# Finding the share of Al replaced by Sc at which AlAgO2 (R-3m) has a desired mean nearest-neighbour distance

This study addressed the share of Al replaced by Sc required for a mean nearest-neighbour distance of 1.96 Å in AlAgO2 (R-3m), within 0.01 Å. The mean nearest-neighbour distance was calculated with r2SCAN using VASP 6.6.1. Only the settings 0, 33.3, 66.7 and 100 % were available for the calculations.

The search began at 100 %, which gave 2.09 Å.

With the first result too high at an end of the available range, all remaining candidates lay on a single side. 33.3 % was tried next and gave 1.98 Å.

The previous step moved toward the target without reaching it. A run further along, at 0 %, yielded 1.96 Å.

This met the target of 1.96 Å within the tolerance, completing the search after three runs.